## Search over pressure for a chosen lattice parameter a of Ti2AlN (P6_3/mmc)

The lattice parameter a of Ti2AlN (P6_3/mmc) depends on the pressure. The aim is a value of 2.938 Å, within 0.004 Å. The runs use PBE in VASP. Calculations are available only at 0, 5, 10 and 15 GPa.

At 5 GPa, the first run gives 2.967 Å.

A result that is too high calls for a change of setting. The change is chosen because pressure usually shortens the lattice parameters. 10 GPa is taken next. It yields 2.940 Å.

This value is close enough to the target. The search is complete.